Search over share of Ti replaced by Sb for a target lattice parameter a of TiO2 (Pnma)

This search looked for the share of Ti replaced by Sb that brought the lattice parameter a of TiO2 (Pnma) to 9.704 Å, within 0.020 Å, using PBEsol calculations in the unnamed plane-wave code. The settings open to the runs were limited to 0, 6.25, 12.5 and 25 %.

The starting point was 0 %, where the value came out as 9.388 Å. The value from the first run, made at the edge of the available settings, was too low. This left settings on one side only. 6.25 % came next and gave 9.462 Å. A straight line through the last two runs reached the target at about 26.7 %. The nearest available setting was 25 %, which gave 9.697 Å. Since this lay within the tolerance, the search was complete.